The goal is to find, among 9 crystals of two elements, a crystal with a volume per atom of 43.8 Å³. A deviation of 1.0 Å³ is accepted. The volume per atom of each candidate is computed separately with PBE in VASP 6.6.1.

The known mean atomic mass of each candidate is given in the following table.

<table>
<tr><th>candidate</th><th>structure</th><th>mean atomic mass (u)</th></tr>
<tr><td>Tl2Os</td><td>R-3m</td><td>200</td></tr>
<tr><td>SiAs3</td><td>Pm-3n</td><td>63</td></tr>
<tr><td>BaY</td><td>CsCl type</td><td>113</td></tr>
<tr><td>SiC4</td><td>P-3m1</td><td>15</td></tr>
<tr><td>Na3Mo</td><td>Cu3Au type</td><td>41</td></tr>
<tr><td>RbBi3</td><td>P6/mmm</td><td>178</td></tr>
<tr><td>ScCl</td><td>P4/mmm</td><td>40</td></tr>
<tr><td>CsI</td><td>zinc blende</td><td>130</td></tr>
<tr><td>SiTe</td><td>P-3m1</td><td>78</td></tr>
</table>

Within crystals of two elements, the mean atomic masses and volumes per atom from earlier results mostly rise together. A higher mean atomic mass thus points to a larger volume per atom. This guides which candidate is tried next.

First, Na3Mo is calculated. The result is 24.6 Å³. The result falls short of the target. So we choose BaY, whose mean atomic mass is higher at 113 u. Its result is 44.0 Å³. This crystal fulfils the target of 43.8 Å³. The search is complete.